We seek the thickness of a film with (110) faces at which Al2Pt (antifluorite) has a mean nearest-neighbour distance of 2.535 Å, within 0.003 Å. The answer comes from PBE calculations in VASP. We can compute results at 4.2, 8.4, 12.6 and 16.8 Å, and at no other setting.

A first run at 4.2 Å gives 2.488 Å. The search started from an extreme setting. That run gave a value that was too low. All remaining settings therefore lie on one side. The next choice was 12.6 Å, which gave 2.537 Å. The result lies within the tolerance. No further runs are needed.